**A search among titanium vacancies for a given defect formation energy**

The task is to identify which of 11 titanium vacancies has a defect formation energy within 0.50 eV of 9.13 eV, calculating the defect formation energy with SevenNet-0 in SevenNet for one candidate at a time.

Earlier calculations give the outward shift of the neighbours of each candidate, listed below.

```
candidate	crystal structure	defect	mean outward shift of neighbours (Å)
TiSi	Pnma	Ti vacancy, cell of 31 atoms	-0.1
Ti4InSbC2	P-6m2	Ti vacancy (site 2 of 2), cell of 31 atoms	0.1
Ti2Nb2CN3	Cmmm	Ti vacancy, cell of 31 atoms	0.1
Ti4AlInN2	P-6m2	Ti vacancy (site 1 of 2), cell of 31 atoms	0.1
BaTiO3	Amm2	Ti vacancy, cell of 29 atoms	0.3
TiNbH4	R-3m	Ti vacancy, cell of 23 atoms	0.0
Ti	hcp	Ti vacancy, +2.4% biaxial strain in the (0001) plane, cell of 35 atoms	0.0
Li4TiO4	Cmcm	Ti vacancy, cell of 35 atoms	0.3
Zr3HfTi2N6	P-3m1	Ti vacancy, cell of 47 atoms	0.1
Zr3TiC4	Pm-3m	Ti vacancy, cell of 31 atoms	0.2
TiRuO4	P-42_1m	Ti vacancy, cell of 23 atoms	0.2
```

Earlier results show a trend for titanium vacancies. Those whose outward shift of the neighbours is larger mostly have a higher defect formation energy, and this guides the selection.

We start with the Ti vacancy in Ti4InSbC2: 3.74 eV.

Too low. Next is the Ti vacancy in TiRuO4, whose outward shift of the neighbours is larger at 0.2 Å. Result: 8.93 eV.

This is the crystal the search was looking for.